Share of P replaced by As as a control on the effective hole mass of Mg2GeSnP4 (I-4)

We ask at which share of P replaced by As the effective hole mass of Mg2GeSnP4 (I-4) reaches 0.31 mₑ, within 0.01 mₑ, and answer with r2SCAN calculations in the unnamed code. Runs are available at 0, 25, 50, 75 and 100 % and at no other setting.

A first calculation at 75 % gives 0.24 mₑ.

Since the value falls short of the target and one run gives no direction, we add a run at 100 %. It returns 0.21 mₑ.

A straight line through the last two runs reaches the target at about 17 %. The nearest available setting, 25 %, gives 0.31 mₑ.

With this the search reaches 0.31 mₑ within the tolerance and stops.